The density of crystals of space group P3m1 that contain arsenic: a screening study

CHGNet 0.3.0 calculations in the chgnet package, done one candidate at a time, are used to find which of 13 crystals of space group P3m1 that contain arsenic has a density within 0.06 g/cm³ of 5.31 g/cm³. The following table lists the candidates together with their known mean atomic mass.

\begin{tabular}{lr}
\hline
candidate & mean atomic mass (u) \\
\hline
Ga2AsP & 61.3 \\
AlIn3As3N & 76.3 \\
Al5GaAs3P3 & 43.5 \\
AlGa2As3 & 65.2 \\
Ga3SbAs2 & 80.1 \\
Ga3Sb2As & 87.9 \\
AlGaSbAs & 73.3 \\
Al3SbAs2 & 58.8 \\
Cd2AsCl & 83.8 \\
Al2BAs3 & 48.3 \\
AlIn3SbAs3 & 89.7 \\
Ga3As2P & 65.0 \\
GaInSbAs & 95.3 \\
\hline
\end{tabular}

For crystals of space group P3m1 that contain arsenic, earlier results suggest that the density is mostly higher where the mean atomic mass is higher. We use this as a guide.

Starting with Al2BAs3, we obtain 4.04 g/cm³. The value is too low. Ga3SbAs2, whose mean atomic mass is higher at 80.1 u, comes next and gives 5.17 g/cm³. A linear estimate from the last two results places the target near a mean atomic mass of 84.0 u. The nearest remaining candidate is Cd2AsCl (83.8 u), which yields 4.45 g/cm³. Contrary to the rule of thumb, Cd2AsCl takes us away from the target. More than the mean atomic mass is at play, so the search continues. Since the result is below the target, the next candidate should have a higher mean atomic mass. We choose AlIn3SbAs3 (89.7 u), which gives 5.10 g/cm³. The result is too low. Going to a higher mean atomic mass leads us to GaInSbAs (mean atomic mass 95.3 u), with a result of 5.31 g/cm³. This crystal meets the target within the tolerance, and no further candidates need to be checked.